Calculations with r2SCAN in GPAW 26.7.0 were used to determine at which biaxial strain in the (0001) plane the density of Al2GaAs3 (P3m1) came to 4.114 g/cm³, within 0.005 g/cm³. Only the settings 0, +0.5, +1 and +1.5 % were available for the runs.

The first value obtained, at 0 %, was 4.206 g/cm³. The value so far was too high. Since stretching a crystal usually lowers its density, the next run used +0.5 %, which gave 4.174 g/cm³. A straight line through the last two runs reached the target at about +1.44 %. The nearest available setting was +1.5 %, which gave 4.111 g/cm³. The result lay within the tolerance of the target, so the search for 4.114 g/cm³ was complete after three runs.